**Search over strain along [1-100] under uniaxial stress for a prescribed density of Li2TaNbO6 (R-3)**

This search determines the strain along [1-100] under uniaxial stress that brings the density of Li2TaNbO6 (R-3) to 5.959 g/cm³, within 0.007 g/cm³. Calculations use PBEsol and are performed in VASP. Runs are available only at the following settings: -2, -1, 0, +1 and +2 %.

Starting at 0 %, the result is 6.025 g/cm³. Because stretching a crystal usually lowers its density, and the value obtained so far is too high, the search moves to +1 %. This run gives 5.992 g/cm³. Assuming a linear dependence between the last two runs gives +2.0 %. The closest setting available, +2 %, yields 5.958 g/cm³. This value lies within the tolerance around the target of 5.959 g/cm³, so the search stops here.

All runs described above are listed below in order of execution.

| strain (%) | density (g/cm³) |
|---|---|
| 0 | 6.025 |
| 1 | 5.992 |
| 2 | 5.958 |